Matching a target density of states near the Fermi level within a set of crystals that contain ruthenium

This page tracks a search through 14 crystals that contain ruthenium for a density of states near the Fermi level of 1.3 states/eV per atom within 0.1 states/eV per atom, with each candidate calculated separately in VASP 6.6.1 at the SCAN level. The crystal structures used here had been relaxed beforehand with r2SCAN. Each candidate's mean atomic mass is known in advance, as shown in the following table.

```
candidate	structure	mean atomic mass (u)
TiTaCo3Ru3	P4mm	88.6
CaRu2PbO6	I-42m	54.5
PtRuSiGe	Pm	99.2
Ti2Al2RhRu3	P4/mmm	69.5
TiTaRu2	Heusler	107.7
RuB2	Pmmn	40.9
Al4CoNiRu2	Cmmm	53.5
PtRu3	Imm2	124.6
NiRu2	P4/nmm	86.9
Al2RhRu	Heusler	64.5
SrRuO3	I4/mcm	47.3
ZrRuPb2O6	Fm-3m	70.3
Sc2FeRuO6	C2/m	34.3
TaCuRu2	Heusler	111.7
```

Earlier results for crystals that contain ruthenium show that those with a higher mean atomic mass mostly have a higher density of states near the Fermi level, and this guides which candidate to try next.

1. Starting with CaRu2PbO6, the density of states near the Fermi level is 0.4 states/eV per atom.
2. Below target. A candidate with a higher mean atomic mass is taken: TaCuRu2, mean atomic mass = 111.7 u, giving 1.3 states/eV per atom.

This crystal therefore fulfils the search, which ends after two runs.